The aim is to determine the biaxial strain in the (001) plane for which Ga8SbAs6P (Pmm2) attains a volume per atom of 23.26 Å³, within a tolerance of 0.05 Å³. The calculations are carried out in VASP with PBEsol. Calculations are available only at the following settings: -2, -1, 0, +1 and +2 %.

A first calculation at 0 % returns 23.01 Å³. So far the result is too low. It is known that stretching a crystal usually gives it more volume. The search therefore moves to +2 %, which yields 23.50 Å³.

A straight line through the last two runs reaches the target at about +1.0 %. The nearest available setting is +1 %, which gives 23.26 Å³. This is close enough to the target of 23.26 Å³ to satisfy the tolerance. The search therefore ends, having required three runs.